I search 13 crystals that contain niobium for a density of 6.385 g/cm³, allowing 0.200 g/cm³. One candidate at a time, I compute the density with PBE+D3(BJ) in GPAW 26.7.0. Known in advance is the mean atomic mass of each candidate, as follows.

| candidate | mean atomic mass (u) |
|---|---|
| NbW3SeS7 (P3m1) | 78.98 |
| ScNbSe2S2 (C2/m) | 59.99 |
| TaNbSe2S2 (P-6m2) | 82.65 |
| NbWS4 (Pmma) | 67.50 |
| Nb2Se3S (P-3m1) | 75.80 |
| Ta2NbWSe8 (P3m1) | 105.87 |
| NbBiBr (P3m1) | 127.26 |
| ScNbSb2Cl2 (P-6m2) | 75.38 |
| Nb2Br5Cl3 (Cm) | 69.17 |
| NbSbCl (P3m1) | 83.37 |
| Ti2NbMoS8 (P3m1) | 45.09 |
| NbMo2Se3S3 (P3m1) | 68.66 |
| NbWTe2SeS (P3m1) | 107.16 |

Earlier results for crystals that contain niobium show that those with a higher mean atomic mass mostly have a higher density. I use this to choose the next candidate. I begin with Nb2Br5Cl3 and get a density of 4.253 g/cm³. The value is too low, so the next candidate is Ta2NbWSe8, with a higher mean atomic mass of 105.87 u. It yields 8.388 g/cm³. A straight line through the last two results puts the target at a mean atomic mass of about 88.09 u. Of the crystals left, NbSbCl comes nearest (83.37 u), and it gives 6.446 g/cm³. The result for NbSbCl, 6.446 g/cm³, reaches the target of 6.385 g/cm³ after three runs in total.